I searched 9 crystals with the wurtzite structure for an elastic constant C33 of 135.98 GPa within 10.00 GPa. The elastic constant C33 of each candidate was computed individually with r2SCAN+D3(BJ) in GPAW. The volume per atom of each candidate is known from earlier calculations and is listed in the following table.

```
candidate,volume per atom (Å³)
AlN,10.4
BP,11.6
AlAs,22.6
GaAs,22.6
CdS,25.0
AlP,20.3
GaP,20.3
ZnSe,22.2
InP,25.3
```

Among crystals with the wurtzite structure, a larger volume per atom has mostly gone with a lower elastic constant C33 in earlier results. This guided the choice of candidates.

1. I began with BP, which gave 488.50 GPa.
2. As the result was above the target, the next candidate needed a larger volume per atom. InP, with 25.3 Å³, gave 140.69 GPa.

That places the crystal within the tolerance, and the search among the candidates ended there.